The search covers 11 crystals that contain platinum. Sought: a density of states near the Fermi level of 0.454 states/eV per atom within 0.030 states/eV per atom, calculated with revPBE in Elk 10.4.9, one candidate per run. The crystal structures were relaxed beforehand with PBEsol. The mean atomic mass is already known for each candidate:

\begin{tabular}{lrr}
\hline
candidate & structure & mean atomic mass (u) \\
\hline
NiPtGe2 & Pmc2\_1 & 99.8 \\
AuPt & WC type & 196.0 \\
NiPt & P4/mmm & 126.9 \\
PtSb & NiAs type & 158.4 \\
PtSi & Pnma & 111.6 \\
PtGe & NiAs type & 133.9 \\
AuPt & CsCl type & 196.0 \\
Al2Pt & antifluorite & 83.0 \\
PtSn & NiAs type & 156.9 \\
AuPt & R-3m & 196.0 \\
AuPt3 & Cu3Au type & 195.6 \\
\hline
\end{tabular}

Earlier results for crystals that contain platinum show that a higher mean atomic mass mostly goes with a higher density of states near the Fermi level. This guides the choice of the next candidate. First run on PtSn: 0.361 states/eV per atom. Being below the target, this result points to a crystal with a higher mean atomic mass. PtSb, whose mean atomic mass is 158.4 u, gives 0.448 states/eV per atom. This crystal meets the target within tolerance, found after two runs. End of search.